Using GPAW with PBEsol, we calculate the band gap of 14 crystals of space group Fmm2, one at a time, looking for a value of 5.36 eV within 0.10 eV. Each crystal structure was first relaxed with PBE, and the calculations were then performed on the relaxed structures. The mean atomic mass needs no calculation, as it is known for all candidates. It is shown in the table below.

| candidate | mean atomic mass (u) |
|---|---|
| Mg2Zn2TeSe3 | 67.99 |
| Cs2Ag2I3Cl3 | 96.86 |
| SiSnSe4 | 77.11 |
| Al2In2As3P | 67.42 |
| Ga2In2Te3Se | 103.86 |
| Zn2Cd2SeS3 | 66.34 |
| K2Na2Pb2PN3 | 61.16 |
| TiTaAl9Ni | 44.20 |
| Al2GaBN4 | 23.82 |
| HfTiTaAl9 | 54.18 |
| V5W3Ge | 97.65 |
| W3GeSn5 | 135.30 |
| Si3CO8 | 18.69 |
| Li3PSe2S2 | 34.23 |

For crystals of space group Fmm2, previous calculations suggest that as the mean atomic mass rises, the band gap tends to fall. We choose the next candidate on that basis. First, Al2In2As3P is calculated, giving a band gap of 0.63 eV. Too low. A lower mean atomic mass should help, so Al2GaBN4 is next, with a mean atomic mass of 23.82 u. It gives 2.74 eV. This is too low, so the next candidate should have a lower mean atomic mass: Si3CO8, with 18.69 u. It gives 5.41 eV. As this falls within the tolerance, the search ends with this crystal, after three runs in total.